PBEsol calculations in the unnamed plane-wave code, one candidate at a time, are used to find which of 9 crystals of space group Cm has a minimum direct gap of 3.601 eV to within 0.100 eV. Known formation energies of the candidates, from earlier calculations:

```
candidate    formation energy (eV/atom)
YGa2BN4                          −0.520
CdSn5O6                          −1.168
Sc2TiSiO7                        −3.294
AlGa2InAsP3                      −0.363
Si4SnC5                          −0.015
MgZn4CdO6                        −1.578
Mg5ZnO6                          −2.489
ScGaO3                           −2.691
Sc2GaInSiO8                      −2.553
```

The choice of candidates follows a trend seen earlier for crystals of space group Cm. Those with a higher formation energy mostly have a smaller minimum direct gap.

1. Starting with CdSn5O6: 0.905 eV.
2. Below target. Next is ScGaO3, with a lower formation energy of −2.691 eV/atom: 2.911 eV.
3. A straight line through the last two results puts the target at a formation energy of about −3.215 eV/atom. Nearest remaining: Sc2TiSiO7 (−3.294 eV/atom), which gives 4.192 eV.

After three runs, no crystal was found. The search rule and the results point to a formation energy from −3.294 eV/atom to −2.691 eV/atom. No remaining candidate lies in that window. Closest so far: Sc2TiSiO7, with 4.192 eV.